## Dependence of the minimum direct gap of BaSrTi2O6 (Amm2) on strain along [001] under uniaxial stress

Problem: find the strain along [001] under uniaxial stress at which the minimum direct gap of BaSrTi2O6 (Amm2) reaches 2.26 eV within 0.01 eV. The minimum direct gap is calculated with LDA in SIESTA. The atomic positions and cell shapes come from an earlier relaxation with PBE. Runs can be performed at -1.5, -0.75, 0, +0.75 and +1.5 %, and at no other setting.

At 0 % the calculation yields 2.13 eV. The value is below the target. To find which way the setting must move, a second run is made at -0.75 %, which gives 2.07 eV. From the last two runs a linear estimate gives about +1.62 %, so the next run is at +1.5 %, the nearest setting to it. It returns 2.26 eV. The result lies within the tolerance, so the search ends here.

The runs are summarized in the following table, in chronological order.

```
strain (%)  minimum direct gap (eV)
0                              2.13
-0.75                          2.07
1.5                            2.26
```